Here 12 crystals of space group P3m1 that contain sulfur are screened for a band gap of 0.966 eV, with a tolerance of 0.080 eV, by calculating one candidate after the other with PBE in FLEUR. Before these calculations, all structures had been relaxed with PBEsol. For all candidates the mean atomic mass is known in advance, as shown in the following table.

| candidate | mean atomic mass (u) |
|---|---|
| Cd2SeS | 84 |
| Zn3CdS4 | 55 |
| Zn2SeS | 60 |
| BeCd3Se2S2 | 71 |
| CaZn3S4 | 46 |
| Hg2SeS | 128 |
| CdSiCS | 46 |
| MnHgSeS | 92 |
| GeSnSeS | 76 |
| ZnPb2SeS2 | 104 |
| Hg3TeS2 | 132 |
| Mg3CdSeS3 | 45 |

Since earlier results for crystals of space group P3m1 that contain sulfur show that a higher mean atomic mass mostly comes with a smaller band gap, that relation is used to decide which candidate to try.

For the first candidate, CaZn3S4, the calculated band gap is 2.039 eV. The result is too high, so a crystal whose mean atomic mass is higher comes next. That is Cd2SeS (84 u), which gives 0.787 eV. Drawing a straight line through the two most recent results suggests a mean atomic mass near 79 u, so the next candidate is GeSnSeS, with 76 u, which yields 0.000 eV. This is a step away from the target for GeSnSeS, which the rule of thumb did not predict, so the mean atomic mass is not the whole story. The search continues with the remaining candidates. Being too low, this calls for a candidate with a mean atomic mass that is lower. Zn2SeS, at 60 u, gives 1.585 eV. Following a linear estimate based on the last two results, a mean atomic mass near 66 u should hit the target. Among the candidates left, BeCd3Se2S2 (71 u) is nearest and gives 0.967 eV. That matches the target of 0.966 eV, and the search ends after five runs.